We are looking among 11 crystals that contain manganese for one with an effective electron mass of 0.80 mₑ, to within 0.07 mₑ. Each candidate is calculated separately with r2SCAN+rVV10 in the unnamed code. We did not relax the structures again here. They come from an earlier relaxation with PBEsol. The following table collects the band gap of the candidates from earlier calculations.

```
candidate         band gap (eV)
Mn2Sb2O7 (Fd-3m)           0.61
Mg2MnS3 (I-4m2)            2.86
Nb2Mn2O7 (C2/m)            1.47
La2Mn2O7 (Fd-3m)           1.39
MnCoC2O6 (R-3)             1.18
MnCdC2O6 (R-3)             2.52
NbVMn2O7 (Cm)              0.68
Lu2Mn2O7 (Fd-3m)           1.90
MnCd2S3 (I-4m2)            1.65
Y2Mn2O7 (Fd-3m)            1.85
MnZn2S3 (I-4m2)            2.65
```

To pick candidates we lean on earlier results for crystals that contain manganese: those with a larger band gap mostly have a smaller effective electron mass.

We start with MnCoC2O6, which gives 2.18 mₑ. Above target, so we go to MnCdC2O6, whose band gap is larger at 2.52 eV. Result: 0.75 mₑ. This is close enough to the target of 0.80 mₑ, and the search ends with this crystal after two runs.